# Finding the share of In replaced by Sn that gives In2SbP (R3m) a set lattice parameter a

We calculate the lattice parameter a of In2SbP (R3m) with SevenNet-0 in SevenNet 0.13.0 at several values of the share of In replaced by Sn until it equals 4.4286 Å within 0.0003 Å. The available settings are 0, 7.14, 12.5 and 25 %, and no others.

The run at 25 % comes out at 4.4294 Å. Since the first run, at an end setting, already gave a value that is too high, only one side is left. Next: 12.5 %, giving 4.4281 Å. The search ends without a match. The results for 12.5 % and 25 % enclose 4.4286 Å, yet both miss the tolerance, 12.5 % being closer with 4.4281 Å. A straight line gives about 17.3 %.